This search runs through 14 crystals that contain germanium, one SevenNet-l3i5 calculation in SevenNet at a time, until a maximum zone-centre phonon frequency without LO shift of 126.91 cm⁻¹, within 30.00 cm⁻¹, turns up. The search can draw on the mean atomic mass, known for all candidates and listed below.

```
candidate	structure	mean atomic mass (u)
W2Si3Ge	Amm2	87.4
BaZr2GeO6	Pmm2	48.8
TiWGe	I4mm	101.4
Cs2GeSnI6	P4/m	121.9
In2CdGeO6	R3	51.1
MgZnGe2O4	P3m1	37.4
ZnCdGeSnO6	R3	46.5
ZrGeO4	Pmn2_1	38.0
Ge3Pb	P-4m2	106.3
NbAlSiGeO8	I-4m2	29.0
Li8GeO6	R-3	14.9
PdIr3Si3Ge	Pm	105.0
V6NiGe	Pm-3	54.6
ZrSiGe2O6	P4/mmm	36.1
```

Earlier data on crystals that contain germanium suggest that the mean atomic mass and the maximum zone-centre phonon frequency without LO shift move apart: a higher mean atomic mass mostly comes with a lower maximum zone-centre phonon frequency without LO shift. The choice of candidates follows this. For W2Si3Ge, the first candidate, the calculation returns 459.73 cm⁻¹. To bring the value down, we try Cs2GeSnI6, with a mean atomic mass of 121.9 u, which is higher. It returns 125.90 cm⁻¹. The result for Cs2GeSnI6, 125.90 cm⁻¹, meets the target, and the search ends after two runs.